Which strain along [1-100] under uniaxial stress brings the density of ZrWMo4N6 (P3m1) to 10.00 g/cm³, within 0.01 g/cm³? Calculations with PBEsol, done in VASP, settle this. Runs are possible only at -2.4, -1.2, 0, +1.2 and +2.4 %.

The first run, at 0 %, gives 10.12 g/cm³. Result so far: too high. From physics, stretching a crystal usually lowers its density. The search therefore continues with +1.2 %, which gives 10.06 g/cm³. Drawing a straight line through the last two results points to about +2.4 %. The next run is at +2.4 %, the nearest possible. It gives 10.00 g/cm³. This is within the tolerance. The search ends.